### Finding a target density among crystals of space group C2/m

This part of the data set asks which of 9 crystals of space group C2/m has a density of 4.7 g/cm³, within 0.1 g/cm³. The density is calculated for one candidate at a time with PBE in the unnamed code. The table below lists the mean atomic mass of each candidate, which was known before the search began.

```
candidate,mean atomic mass (u)
Al4Ni3,40.57
BaSrPd4As4,95.03
La4ZnPdO8,61.10
BaSrPd4Sb4,113.77
BaSrPd4P4,77.45
SiGe6,66.27
AgAuPd2,129.42
YAl5N6,25.65
Na2CO3,17.66
```

Within crystals of space group C2/m, previous results show a link between the two properties: a higher mean atomic mass mostly means a higher density. The next candidate is chosen with this in mind. The search starts with BaSrPd4Sb4, whose density turns out to be 7.6 g/cm³. Too high, so the next choice is BaSrPd4P4, whose mean atomic mass is lower (77.45 u). The result is 6.9 g/cm³. To bring the result down, the search picks a crystal with a lower mean atomic mass: Al4Ni3 (40.57 u). It gives 4.7 g/cm³. With this result the search is complete. It took three runs in total.